# Screening films that contain molybdenum for a target density of states near the Fermi level

Among 11 films that contain molybdenum, the one with a density of states near the Fermi level of 0.492 states/eV per atom, within 0.020 states/eV per atom, was sought by calculating one candidate after another with PBEsol in GPAW.

The table below lists the mean nearest-neighbour distance of each candidate, as known from earlier calculations.

| candidate | crystal structure | film | mean nearest-neighbour distance (Å) |
|---|---|---|---|
| MoGe(001) | P2_13 | 4.9 Å | 2.477 |
| TiMoSi2(010) | P-6m2 | 8.8 Å | 2.504 |
| HfMoSi(001) | Pnma | 8.1 Å | 2.564 |
| W2Mo5(100) | C2/m | 9.4 Å | 2.564 |
| AlRu2Mo(110) | Heusler | 6.4 Å | 2.559 |
| WMoC(11-20) | P3m1 | 7.6 Å | 2.059 |
| Mo6C5(110) | C2/m | 13.2 Å | 2.041 |
| W2Mo(001) | I4/mmm | 9.4 Å | 2.646 |
| TaWMo(110) | I4mm | 9.0 Å | 2.665 |
| WMo2C3(010) | Cm | 8.7 Å | 2.115 |
| TaMoSi2Ge2(100) | C2/m | 16.3 Å | 2.629 |

For films that contain molybdenum, previous results indicate that the density of states near the Fermi level is mostly higher when the mean nearest-neighbour distance is larger, and the search made use of this.

The first candidate is W2Mo(001), whose density of states near the Fermi level comes out as 0.981 states/eV per atom. To bring the value down, the search moves to a smaller mean nearest-neighbour distance and takes Mo6C5(110) (2.041 Å), which gives 0.444 states/eV per atom. A linear estimate from the two latest results places the target near a mean nearest-neighbour distance of 2.095 Å, so WMo2C3(010), whose mean nearest-neighbour distance of 2.115 Å is the closest among those remaining, is next. It gives 0.424 states/eV per atom. Against the expected trend, the result for WMo2C3(010) lies further from the target, a sign that more than the mean nearest-neighbour distance matters. The search proceeds. As the result falls short of the target, TiMoSi2(010), with a larger mean nearest-neighbour distance of 2.504 Å, is calculated next and gives 0.831 states/eV per atom. The value is too high, which points to a crystal with a smaller mean nearest-neighbour distance, and MoGe(001), whose mean nearest-neighbour distance is 2.477 Å, yields 0.511 states/eV per atom. This crystal meets the target within the tolerance and ends the search.